Among 11 crystals of space group P3m1, the one with a maximum zone-centre phonon frequency without LO shift of 351 cm⁻¹, within 20 cm⁻¹, was sought. The maximum zone-centre phonon frequency without LO shift was calculated for one candidate at a time with PET-OMat-S in UPET.

The candidates are listed below together with their bulk modulus, as determined in earlier calculations.

| candidate | bulk modulus (GPa) |
|---|---|
| MgSnN2 | 111.29 |
| HfTaVN3 | 257.95 |
| CoRhBiAs | 121.92 |
| Zr3Al2W3C4 | 183.12 |
| NbSi2C3 | 192.47 |
| WMoB | 260.88 |
| Al2GaSbAs2 | 55.63 |
| VW2CN2 | 341.48 |
| Zn3BeSeS3 | 68.07 |
| Zr3CrMo4N8 | 263.27 |
| AlB2PN2 | 194.80 |

In the search, use was made of the tendency, seen in earlier results for crystals of space group P3m1, of a higher bulk modulus to go mostly with a higher maximum zone-centre phonon frequency without LO shift.

1. The calculation for MgSnN2, taken first, gave 629 cm⁻¹.
2. This result is too high, so a candidate with a lower bulk modulus was taken next: Al2GaSbAs2, with a bulk modulus of 55.63 GPa. It gave 352 cm⁻¹.

The search was accordingly concluded, this crystal being the one that was looked for.